Which pressure brings the volume per atom of Nb4AlC3 (P6_3/mmc) to 12.502 Å³ within 0.020 Å³? PBEsol runs in VASP decide it. The settings are limited to 0, 2, 4 and 8 GPa.

Run 1, at 0 GPa, gives 12.711 Å³. Pressure lowers the volume per atom. With the value too high, this points to 2 GPa, which gives 12.603 Å³. A straight line through the last two runs reaches the target near 3.9 GPa. The nearest available setting is 4 GPa, which gives 12.499 Å³. 4 GPa meets the target: 12.499 Å³, against 12.502 Å³, after three runs.